The goal is a density of 6.20 g/cm³ for CoNiMoSi3 (R3m), with a tolerance of 0.01 g/cm³, and the setting we vary is the biaxial strain in the (0001) plane. Each run is a PBEsol calculation in GPAW 26.7.0. The set of possible runs is limited to -0.8, 0, +0.8 and +1.6 %.

We start at 0 % and get 6.15 g/cm³. The current value is too low. It is known that stretching a crystal usually lowers its density. Following that, the next setting is −0.8 %, with a result of 6.20 g/cm³. That is within the tolerance, so the search ends here, after two runs.